Search for the biaxial strain in the (0001) plane that gives TaMoS4 (P-6m2) a target density

The question is at which biaxial strain in the (0001) plane the density of TaMoS4 (P-6m2) reaches 6.336 g/cm³, within 0.020 g/cm³. Calculations with PBE+D3(BJ) in GPAW answer it. Only the settings -3.6, -2.4, -1.2 and 0 % are available for runs.

A first run at −2.4 % gives 6.486 g/cm³. The last result was too high. It follows from physics that stretching a crystal usually lowers its density. The search accordingly proceeds to 0 %. The run gives 6.216 g/cm³. Drawing a straight line through the last two runs puts the target at about −1.1 %. The run is made at −1.2 %, as close as possible. It gives 6.349 g/cm³. This matches the target of 6.336 g/cm³ closely enough. The search ends.

The table below lists all runs described above, in the order in which they were made.

| strain (%) | density (g/cm³) |
|---|---|
| −2.4 | 6.486 |
| 0 | 6.216 |
| −1.2 | 6.349 |